**What pressure gives HfSn3O8 (Pmmm) the mean nearest-neighbour distance we want?**

The aim is to find the pressure that gives HfSn3O8 (Pmmm) a mean nearest-neighbour distance of 2.1703 Å, within 0.0008 Å. This is worked out with a series of calculations using PBEsol in VASP 6.6.1. The choice is limited to the settings that can actually be calculated, namely 0, 1.5, 3, 4.5 and 6 GPa.

At 0 GPa, the first calculation comes out at 2.1826 Å. The value so far is too high. Since pressure usually brings the atoms closer together, the next setting to try is 3 GPa, which gives 2.1744 Å. Drawing a straight line through the last two results puts the target near 4.5 GPa. We take 4.5 GPa, the closest setting on offer, and get 2.1705 Å. With this result inside the tolerance, the search is complete after three runs.

All of the runs mentioned so far are collected below, in the order they were done.

\begin{tabular}{lr}
\hline
pressure (GPa) & mean nearest-neighbour distance (Å) \\
\hline
0 & 2.1826 \\
3 & 2.1744 \\
4.5 & 2.1705 \\
\hline
\end{tabular}